The question is which of 12 films with (010) faces that contain tellurium has a band gap of 0.486 eV, within 0.080 eV. The band gap is calculated with r2SCAN in VASP, one candidate at a time. Earlier calculations already give the mean nearest-neighbour distance of every candidate. They are listed below.

| candidate | crystal structure | film | mean nearest-neighbour distance (Å) |
|---|---|---|---|
| Mg3ZnCd2Te6(010) | Cm | 13.6 Å | 2.7234 |
| Zn2BeTeS2(010) | Imm2 | 5.9 Å | 2.2752 |
| Zn5TeSeS3(010) | Imm2 | 7.9 Å | 2.3420 |
| Ge2Sb2Te5(010) | Cm | 9.0 Å | 2.7869 |
| LaAsTe(010) | Pnma | 4.1 Å | 2.7761 |
| Cd3Te2Se(010) | Imm2 | 20.2 Å | 2.7125 |
| PbTe(010) | NiAs type | 3.9 Å | 3.1568 |
| Ge6TeSe5(010) | Cm | 11.9 Å | 2.5276 |
| GaInTeS2(010) | Imm2 | 15.0 Å | 2.4084 |
| Ag4TeSe(010) | Pc | 4.3 Å | 2.5522 |
| Ge2BiSbTe5(010) | Cm | 9.1 Å | 2.7844 |
| Al2GaInTe3Se(010) | Immm | 8.8 Å | 2.8411 |

Among films with (010) faces that contain tellurium, a larger mean nearest-neighbour distance has mostly gone with a smaller band gap in earlier results. That guided the choice here. I started with Al2GaInTe3Se(010). Its band gap comes out as 0.000 eV. Too low. I moved to a smaller mean nearest-neighbour distance with Cd3Te2Se(010) (2.7125 Å), which gives 1.322 eV. A linear estimate through the last two results puts the mean nearest-neighbour distance at about 2.7938 Å. The nearest remaining crystal, Ge2Sb2Te5(010) at 2.7869 Å, gives 0.000 eV. The last two results give a linear estimate of about 2.7595 Å for the mean nearest-neighbour distance. Among the remaining candidates, LaAsTe(010) is nearest at 2.7761 Å. It gives 0.531 eV. So this crystal is the one that was wanted, and no further candidates need to be checked.